We're looking among 9 crystals of space group P-6m2 for one with a mean nearest-neighbour distance of 1.895 Å, to within 0.009 Å. We work through them one by one, using PBEsol+D3(BJ) in VASP. What we do know up front is the mean atomic mass of every candidate:

```
candidate  mean atomic mass (u)
ZnSiN2                    30.37
ZnIn2SnO6                 50.97
ZnGeN2                    41.51
KCdCO3F                   32.93
ZnIn2SiO6                 41.91
ZnIn2GeO6                 46.36
ZnSnN2                    53.03
KCdCClO3                  35.28
AlB2N3                    15.10
```

For crystals of space group P-6m2, a higher mean atomic mass has mostly gone with a larger mean nearest-neighbour distance in earlier results, so that's a useful guide here.

1. Our first calculation is for KCdCClO3, and it gives 1.870 Å.
2. Too low. Next is ZnGeN2, whose mean atomic mass is higher at 41.51 u, and it gives 1.858 Å.
3. So ZnGeN2 took us further from the target, even though mean atomic mass said otherwise. Mean atomic mass is only a rough guide, and the search continues. Since the result is below the target, we pick ZnIn2GeO6 with its higher mean atomic mass of 46.36 u. That gives 1.963 Å.
4. From a straight line through the last two results, the target sits at about 43.22 u in mean atomic mass. Nearest of the remaining candidates is ZnIn2SiO6 (41.91 u), which gives 1.898 Å.

This one meets the target of 1.895 Å within the tolerance, which makes it the crystal we were after.